Among 11 crystals that contain zinc, a crystal is sought with a volume per atom of 13.820 Å³, within a tolerance of 0.600 Å³. The volume per atom of each candidate is calculated in turn with SevenNet-0, using SevenNet 0.13.0. The mean atomic mass of each candidate, already known, is listed in the following table.

```json
[
  {"candidate": "MgZnSn2As4", "structure": "I-4", "mean atomic mass (u)": 78.3},
  {"candidate": "ZnSnO2", "structure": "P3m1", "mean atomic mass (u)": 54.0},
  {"candidate": "MnZn3", "structure": "Cu3Au type", "mean atomic mass (u)": 62.8},
  {"candidate": "CdZnS2", "structure": "P3m1", "mean atomic mass (u)": 60.5},
  {"candidate": "Zn5PbSe6", "structure": "P3m1", "mean atomic mass (u)": 84.0},
  {"candidate": "Mg5Zn2O7", "structure": "I4/mmm", "mean atomic mass (u)": 26.0},
  {"candidate": "Ba3Mg2ZnB3O9F3", "structure": "R3", "mean atomic mass (u)": 36.2},
  {"candidate": "Zn3Pt10Sn3", "structure": "Amm2", "mean atomic mass (u)": 156.4},
  {"candidate": "ZnNi4O5", "structure": "Immm", "mean atomic mass (u)": 38.0},
  {"candidate": "ZnO", "structure": "wurtzite", "mean atomic mass (u)": 40.7},
  {"candidate": "Zn2Bi", "structure": "P6/mmm", "mean atomic mass (u)": 113.2}
]
```

Previous results for crystals that contain zinc indicate that the volume per atom is mostly larger where the mean atomic mass is higher. This relation informs the selection. The first candidate is CdZnS2, for which the volume per atom comes out as 23.159 Å³. This result is too high, so a crystal with a lower mean atomic mass is taken next: Ba3Mg2ZnB3O9F3, with a mean atomic mass of 36.2 u. It gives 14.079 Å³. Accordingly, this is the crystal that was looked for, and no further candidates need be examined.